Finding the shear strain ε_xy that gives Ta (bcc) the wanted shortest interatomic distance

The goal is a shortest interatomic distance of 2.812 Å for Ta (bcc), with a tolerance of 0.002 Å, and the setting we vary is the shear strain ε_xy. Each run is an LDA calculation in the unnamed plane-wave code. We can only run the calculation at a fixed set of settings, namely 0, +0.29, +0.57, +0.86, +1.14, +1.43 and +1.71 %.

Starting at 0 %, the result is 2.818 Å.
So the opening run was at the edge of the range, and it gave too high a value. There is no room to go further out, which means every remaining candidate is on one side. We take +0.86 % next and get 2.802 Å.
A linear estimate from the last two points puts the target near +0.32 %. So we go to +0.29 %, the closest available setting, and get 2.813 Å.
This is close enough to the target of 2.812 Å, and we can stop.